To find the pressure at which the volume per atom of NiAgAsCl (R3m) is 14.485 Å³, within 0.100 Å³, I ran a series of calculations with PBEsol in SIESTA. Runs are possible only at 0, 5, 10 and 20 GPa, so that is the set of settings to choose from.

The first setting was 0 GPa, with a result of 17.410 Å³.

The value so far was too high, and since pressure lowers the volume per atom, the next setting had to lie on the side that corrects this. I chose 5 GPa, which gave 16.393 Å³.

A straight line through the last two runs reaches the target at about 14.4 GPa, and the nearest setting available is 10 GPa, which gave 15.641 Å³.

From a linear estimate based on the last two runs, the target should lie near 17.7 GPa, so I went to the nearest available setting, 20 GPa, and got 14.547 Å³.

Since this lies within the tolerance, the search was complete after four runs.